Finding the pressure that gives FeRu (Cmmm) a desired mean nearest-neighbour distance

Using UPET with PET-OMat-S, we looked for the pressure at which FeRu (Cmmm) attains a mean nearest-neighbour distance of 2.554 Å, accepting results within 0.003 Å. Runs are available at 0, 4, 8, 12 and 16 GPa and at no other settings.

Beginning at 4 GPa, we find 2.538 Å.
The value so far is too low. Since pressure usually brings the atoms closer together, the next run moved to 0 GPa, which gave 2.555 Å.
This meets the target of 2.554 Å within the tolerance, which concludes the search.
For exactly 2.554 Å, interpolating between the runs gives a setting of about 0.24 GPa.